**Selection from crystals of space group Pnma on the basis of density**

The aim was to find which of 13 crystals of space group Pnma has a density of 7.985 g/cm³ to within 0.300 g/cm³. Candidates were calculated one after another with SevenNet 0.13.0 at the SevenNet-l3i5 level.

The candidates are listed below together with their known mean atomic mass.

```
candidate  mean atomic mass (u)
ZnSnO3                       46
RhGe                         88
CoWP                         91
IrSi                        110
LaScO3                       46
MgGeO3                       29
CoSi                         44
Co2Si                        49
SrRuO3                       47
ZrSi                         60
LaCrO3                       48
PbZrO3                       69
HfSi                        103
```

The choice of the next candidate was based on earlier results for crystals of space group Pnma, according to which a higher mean atomic mass is mostly accompanied by a higher density.

1. Initially, RhGe was calculated, and its density was found to be 9.369 g/cm³.
2. This result is too high, so a crystal with a lower mean atomic mass was chosen next: ZrSi, whose mean atomic mass is 60 u. It gave 5.545 g/cm³.
3. A straight line through the last two results put the target at a mean atomic mass of about 78 u. Of the candidates left, PbZrO3 came nearest, at 69 u, and gave 7.893 g/cm³.

With this value, the crystal sought was found, and no further candidates were examined.